In this example, the strain along [100] under uniaxial stress is sought at which the density of VWO4 (Cmmm) reaches 7.66 g/cm³, within 0.01 g/cm³. The question is answered by calculations with PBE in VASP. It should be kept in mind that runs are possible at -2.4, -1.2, 0, +1.2 and +2.4 % and at no other settings.

To begin with, a calculation is made at 0 %. It gives 7.61 g/cm³. The result obtained so far is too low. This can be corrected by using the fact that stretching a crystal usually lowers its density. On that basis -2.4 % is chosen, giving 7.71 g/cm³. If a straight line is drawn through the last two results, the target is reached at about -1.2 %. The run is made at the nearest available setting, -1.2 %, and gives 7.66 g/cm³. This is within the tolerance, so the search is complete.